### Selection among arsenic-doped crystals by change in volume per atom

We search 11 arsenic-doped crystals for a change in volume per atom of -0.980 %, allowing a tolerance of 0.100 %. Each candidate is treated individually with the unnamed plane-wave code at the PBEsol level.

Previously calculated values of the distance to the site's neighbours are available for all candidates and are reported in the table that follows.

```
candidate	crystal structure	defect	mean distance to neighbours (Å)
ThCo2Si2	I4/mmm	As-doped, cell of 25 atoms	2.3957
Mg2PN3	Cmc2_1	As-doped, cell of 36 atoms	2.1668
CdCu2SnSe4	I-42m	As-doped, cell of 32 atoms	2.4609
GaP	wurtzite	As-doped, cell of 48 atoms	2.4966
MgCu2SiS4	Pmn2_1	As-doped, cell of 32 atoms	2.3729
Nb3Si	Pm-3n	As-doped, cell of 32 atoms	2.8472
BaTe	CsCl type	As-doped, cell of 32 atoms	3.5055
AlRu	CsCl type	As-doped, cell of 32 atoms	2.7106
TiSiC2	P3m1	As-doped, cell of 48 atoms	2.2988
ZnHg3Se2S2	Pmm2	As-doped, cell of 32 atoms	2.4965
V3Ge	Pm-3n	As-doped, cell of 32 atoms	2.6173
```

As earlier results for arsenic-doped crystals show, candidates whose distance to the site's neighbours is larger usually have a change in volume per atom that is smaller. The search is steered by this trend. The initial candidate, As-doped GaP, returns a change in volume per atom of 0.864 %. This result is too high, so a crystal with a larger distance to the site's neighbours is chosen next: As-doped Nb3Si, with a distance to the site's neighbours of 2.8472 Å. It gives 0.209 %. From a straight line through the last two results, a distance to the site's neighbours of about 3.4836 Å is expected to meet the target. The remaining candidate nearest to this is As-doped BaTe, at 3.5055 Å, giving -0.992 %. Accordingly, this is the crystal in question, and the search ends here.